Which of 9 crystals that contain zinc has a minimum direct gap of 5.71 eV, within 0.10 eV? We calculate the minimum direct gap for one candidate at a time. Each run uses HISS in the unnamed plane-wave code. The crystal structures were relaxed beforehand with r2SCAN. For all candidates, the mean atomic mass is known in advance. It is listed below.

```
candidate   structure  mean atomic mass (u)
ZnGeO3            R-3                  37.2
ZnS               R3m                  48.7
ZnS         rock salt                  48.7
ZnPbO3            R-3                  64.1
ZnPb2Te2Se     I4/mmm                 135.7
ZnSnO3            R-3                  46.4
Cu2ZnSnSe4      I-42m                  78.4
ZnGeAs2         I-42d                  72.0
ZnP2           Pna2_1                  42.4
```

The choice is guided by earlier results for crystals that contain zinc. In those, the mean atomic mass and the minimum direct gap mostly move in opposite directions. A higher mean atomic mass therefore points to a smaller minimum direct gap. We begin with ZnPbO3, which gives 2.17 eV. We are below the target. Next is ZnGeO3, with a lower mean atomic mass of 37.2 u. Its result is 5.76 eV. This crystal meets the tolerance. The search ends after two runs.